**Screening crystals of space group I4/mmm for a target volume per atom**

Using the unnamed code and PBE, the volume per atom of 12 crystals of space group I4/mmm is calculated candidate by candidate until one reaches 29.6 Å³ within 0.6 Å³.

For every candidate, the mean atomic mass is known in advance:

| candidate | mean atomic mass (u) |
|---|---|
| Zn2Tl2Ag | 129 |
| Ge4P | 64 |
| ScAl3N4 | 23 |
| Zn2CdTe3 | 104 |
| PbSe2I2 | 124 |
| ReP2 | 83 |
| Zr2BiP2 | 91 |
| CdC2 | 45 |
| In2RuW2 | 140 |
| Ge2Sn3 | 100 |
| Sn3Te | 121 |
| CrMo2Ge6 | 76 |

Among crystals of space group I4/mmm, earlier results show that the volume per atom is mostly larger where the mean atomic mass is higher. This rule guides the search.

1. For ScAl3N4, the first candidate, the result is 9.3 Å³.
2. To bring the value up, the next candidate has a higher mean atomic mass: PbSe2I2 (124 u). It returns 34.7 Å³.
3. Drawing a straight line through the last two points suggests a mean atomic mass of roughly 104 u. We take Zn2CdTe3, with 104 u, and obtain 28.1 Å³.
4. As the value falls short of the target, the next candidate should have a higher mean atomic mass. This is Sn3Te, at 121 u, which gives 29.2 Å³.

Here we have found the crystal in question, and no further run is needed.